The search concerns which of 12 crystals of three elements has a maximum zone-centre phonon frequency without LO shift of 252.9 cm⁻¹ to within 20.0 cm⁻¹. Candidates are evaluated one by one using SevenNet-0 in SevenNet. Values of the volume per atom from earlier calculations are given below for all candidates.

```
candidate  structure  volume per atom (Å³)
Cu2AgSn        F-43m                 16.30
Ag3Br2Cl       P-3m1                 24.17
K2IBr         P4/mmm                 36.76
Nb2VW3          Cmmm                 16.42
ZnSiN2           R3m                 10.82
TiGeO4          Cmmm                 10.25
ZnCo3Si5        P3m1                 13.11
CoNi2Sn6       P-3m1                 20.60
PdRuGe        P4/nmm                 15.27
SrBi2Se6       P-31m                 32.74
TiCrN2        P4/mmm                  9.33
AlGa4As5        Imm2                 23.73
```

Earlier results for crystals of three elements show that a larger volume per atom mostly goes with a lower maximum zone-centre phonon frequency without LO shift, and this trend is used to guide the choice of candidates. A value of 147.3 cm⁻¹ is obtained for Ag3Br2Cl, the first candidate. A smaller volume per atom is sought next because the value is too low, and CoNi2Sn6, with a volume per atom of 20.60 Å³, gives 151.5 cm⁻¹. Since this result is too low, a crystal with a smaller volume per atom is selected next: Nb2VW3, with 16.42 Å³, which gives 222.2 cm⁻¹. Taking a straight line through the preceding two results, a volume per atom near 14.60 Å³ is predicted. Among the remaining crystals, PdRuGe (15.27 Å³) is nearest and yields 255.0 cm⁻¹. This result is within the tolerance, so this crystal was identified as the one sought.